### Target effective hole mass: a search over crystals of 5 elements

We search 10 crystals of 5 elements for an effective hole mass of 2.66 mₑ, within 0.10 mₑ. Each candidate is calculated in turn with LDA in VASP. Earlier calculations provide the minimum direct gap for all candidates. They are listed here.

```
candidate       structure  minimum direct gap (eV)
Cs2Zn2Sb2SeS5          Cm                      1.0
AlInCu2SeS3            P1                      0.7
Cs2Hg2Sb2SeS5          Cm                      1.3
YNbSiGeS8           I-4m2                      0.8
Ba3TaGa3Si2O14       P321                      4.0
Hf4TiSi2GeO16       P-4m2                      4.2
ZrHfIn4Si2O14          Cm                      2.8
HfTiSiGeO8          I-4m2                      3.1
NaLiTaVO6              R3                      2.2
Hf4TiSi2SnO16       P-4m2                      3.8
```

The choice is guided by earlier results for crystals of 5 elements. In these, the effective hole mass is mostly larger where the minimum direct gap is larger.

First candidate: YNbSiGeS8. Result: 1.04 mₑ. This is too low. A crystal with a larger minimum direct gap is next: NaLiTaVO6, with 2.2 eV. It gives 2.62 mₑ. This is the crystal sought. The search ends after two runs.